Crystals that contain chlorine: selection by Debye temperature

Among 10 crystals that contain chlorine, one with a Debye temperature of 184.73 K (tolerance 4.00 K) is sought. Candidates are calculated one by one using MACE-MPA-0 in MACE 0.3.16.

The table below gives the mean atomic mass of every candidate, known in advance.

| candidate | mean atomic mass (u) |
|---|---|
| LaY3Cl12 (P-6) | 51.94 |
| GaAuAsCl (I2_12_12_1) | 94.27 |
| LaYBr3Cl3 (P-6) | 71.73 |
| CuCl (zinc blende) | 49.50 |
| Cs4TlCl5 (I4) | 91.33 |
| CsRbICl (P4mm) | 95.18 |
| ZnPbCl6 (R-3) | 60.66 |
| CsSnCl3 (cubic perovskite) | 71.59 |
| Ag2ICl (R-3m) | 94.52 |
| Cs2BrCl (P4/mmm) | 95.29 |

In earlier results for crystals that contain chlorine, mean atomic masses and Debye temperatures mostly moved in opposite directions: a higher mean atomic mass, a lower Debye temperature. This trend guides the selection here.

1. First candidate: LaY3Cl12. Calculated Debye temperature: 212.48 K.
2. Above target. The next candidate, ZnPbCl6, has a higher mean atomic mass of 60.66 u and returns 194.45 K.
3. This is too high, so a crystal with a higher mean atomic mass is next: CsSnCl3, with 71.59 u. It gives 184.46 K.

The value agrees with 184.73 K within tolerance, which identifies this crystal as the one being searched for.